I wanted the biaxial strain in the (010) plane at which ZrWMo2N4 (P2/m) has an in-plane stress of 5.693 GPa, to within 1.000 GPa. To find it, I ran PET-MAD-S 1.6 in UPET 0.3.1. The only settings available for runs are -2, -1, +1 and +2 %.

I started at -1 %, which gives -5.762 GPa. The result so far is too low. Since more stretching needs more tensile stress, I moved to +2 %, which gives 10.384 GPa. Drawing a straight line through the last two results puts the target near +1.1 %. So next is +1 %, giving 5.045 GPa. The target of 5.693 GPa is met within the tolerance, and the search stops.